Calculations with PBE in VASP tell us at which pressure the volume per atom of NbSO (Cmmm) equals 15.36 Å³ within 0.04 Å³. The available runs use 0, 3, 6 and 9 GPa, and nothing lies in between.

Starting at 0 GPa, we find 15.64 Å³. The current result is too high. Since pressure lowers the volume per atom, the next run moves to 6 GPa, which gives 15.10 Å³. Drawing a straight line through the last two results, we expect the target at about 3.1 GPa. The closest setting we can use is 3 GPa, which yields 15.35 Å³. This meets the target of 15.36 Å³ within the tolerance, after three runs in total.

The following table collects all the runs from this section in the order of calculation.

| pressure (GPa) | volume per atom (Å³) |
|---|---|
| 0 | 15.64 |
| 6 | 15.10 |
| 3 | 15.35 |